Calculations with PET-MAD-S 1.6, done in UPET 0.3.1, are used to find the biaxial strain in the (111) plane at which the mean nearest-neighbour distance of PbSe (rock salt) comes to 3.0895 Å, within a tolerance of 0.0006 Å. For reference, the available settings are -1.5, -1, -0.5 and 0 %, and no others.

A first run is made at −1 %. The result is 3.0859 Å. The value so far is too low. Since stretching a crystal usually moves its atoms apart, the next run moves to 0 %, which gives 3.0934 Å. A linear estimate from the last two runs puts the target near −0.52 %. The closest setting that can be used is −0.5 %, and it gives 3.0898 Å. With this, the target of 3.0895 Å is reached within the tolerance, and no further runs are needed.